Among 11 crystals that contain niobium, the search looks for a density of states near the Fermi level of 0.318 states/eV per atom, within 0.020 states/eV per atom. Each candidate is calculated in turn with PBE in ABINIT. Structural relaxation used a different method, r2SCAN.

The mean atomic mass of each candidate is already known:

```
candidate           mean atomic mass (u)
Nb2VCN2 (P-6m2)                    46.13
NbHg (Pmma)                       146.75
NbAg (R-3m)                       100.39
TiNbAl5Mo (P4/mmm)                 46.45
ZrTi2NbN4 (P4/mmm)                 41.99
ZrNbC2 (Pmmn)                      52.04
NbRh (Pmma)                        97.91
Nb2MoCN2 (P-6m2)                   53.63
TiNbAl5W (P4/mmm)                  57.44
NbN (WC type)                      53.46
NbAg (P4/mmm)                     100.39
```

The choice is guided by earlier results for crystals that contain niobium: where the mean atomic mass is higher, the density of states near the Fermi level is mostly higher as well. Calculated first, NbN has a density of states near the Fermi level of 0.114 states/eV per atom. The result falls short, so the search moves to a higher mean atomic mass: TiNbAl5W (57.44 u) yields 0.512 states/eV per atom. Above the target. A lower mean atomic mass is tried with Nb2MoCN2 (53.63 u), which gives 0.317 states/eV per atom. This crystal is the one looked for, found after three runs.